Calculations with PBE in SIESTA determine which biaxial strain in the (001) plane brings the mean nearest-neighbour distance of ZrTiO4 (I-4m2) to 2.0032 Å, within 0.0005 Å. The available settings are restricted to -1, 0, +1 and +2 %.

Starting point: -1 %, with a result of 1.9963 Å. The current value is too low. Since stretching a crystal usually moves its atoms apart, the next run moves to +1 %, which gives 2.0034 Å. This meets the target of 2.0032 Å: at +1 % the value is 2.0034 Å. The search took two runs.